The target was a mean nearest-neighbour distance of 2.2532 Å, with a tolerance of 0.0400 Å, and the candidates were 11 crystals that contain rubidium. Each run used PBE in VASP and covered a single candidate.

The mean atomic mass of each candidate was already known and was listed in the table below.

<table>
<tr><th>candidate</th><th>mean atomic mass (u)</th></tr>
<tr><td>Rb8NbGaO8 (C2/m)</td><td>54</td></tr>
<tr><td>RbKGeF6 (P3m1)</td><td>35</td></tr>
<tr><td>RbVBr3 (P6_3/mmc)</td><td>75</td></tr>
<tr><td>Rb2ZrF6 (P-3m1)</td><td>42</td></tr>
<tr><td>RbCd2BO3F2 (R32)</td><td>45</td></tr>
<tr><td>Rb2SnF6 (P-3)</td><td>45</td></tr>
<tr><td>RbAu5 (P6/mmm)</td><td>178</td></tr>
<tr><td>RbYMn2O6 (P-6m2)</td><td>38</td></tr>
<tr><td>RbKSr2Cl6 (Cmmm)</td><td>51</td></tr>
<tr><td>RbCaYTe3 (Cmcm)</td><td>100</td></tr>
<tr><td>CsRbNa2H4O4 (Cm)</td><td>28</td></tr>
</table>

The choice was guided by earlier results for crystals that contain rubidium: among them, a higher mean atomic mass mostly came with a larger mean nearest-neighbour distance.

Starting with RbYMn2O6, we found a mean nearest-neighbour distance of 2.0715 Å. Since the value was below the target, the search moved to a higher mean atomic mass with Rb8NbGaO8, at 54 u, which gave 2.2985 Å. A straight line through the last two results put the target at a mean atomic mass of about 51 u. Of the remaining candidates, RbKSr2Cl6 came nearest, at 51 u, and gave 2.9823 Å. Against expectation, RbKSr2Cl6 took the result further from the target. This showed that more than mean atomic mass was involved, and the search continued. Since the last result was too high, a candidate with a lower mean atomic mass was taken. For Rb2ZrF6 (42 u), 2.2397 Å was obtained. The result was within the tolerance of the target, which identified this crystal as the one sought.